**The biaxial strain in the (001) plane required for a chosen in-plane stress in HfSi2GeO8 (I-4m2)**

In this exercise, the biaxial strain in the (001) plane is varied until the in-plane stress of HfSi2GeO8 (I-4m2) equals -5.01 GPa within 0.50 GPa. The values are calculated with PBE using the unnamed code. Only the settings -1.6, -0.8, +0.8 and +1.6 % may be used for runs. Intermediate values are not accessible.

At +1.6 %, the initial run gives 4.20 GPa.
Because more stretching needs more tensile stress, a result that is too high tells us on which side of the current setting to look. The next run uses +0.8 % and yields 2.22 GPa.
A straight line through the last two runs reaches the target at about -2.12 %. The nearest available setting is -1.6 %, which gives -5.14 GPa.
The result is within the tolerance, so the target of -5.01 GPa is met and no further runs are needed.